Finding the right biaxial strain in the (001) plane for a chosen lattice thermal conductivity at 300 K in SrSe (rock salt)

At which biaxial strain in the (001) plane does the lattice thermal conductivity at 300 K of SrSe (rock salt) reach 9.37 W/(m K), within 0.40 W/(m K)? Calculations with PET-OMat-S in UPET can answer this. Runs were possible at a fixed set of settings only. These were -3, -1.5, 0, +1.5 and +3 %.

The first run is at 0 %. It gives 12.18 W/(m K). That is too high. One run does not show which way to go, so we try -1.5 %. It gives 14.02 W/(m K). We went the wrong way. At +3 %, on the opposite side, the calculation gives 7.24 W/(m K). A linear estimate from the last two results points to about +1.6 %. We run the closest setting, +1.5 %, and get 9.42 W/(m K). The target is reached, and the search ends after four runs.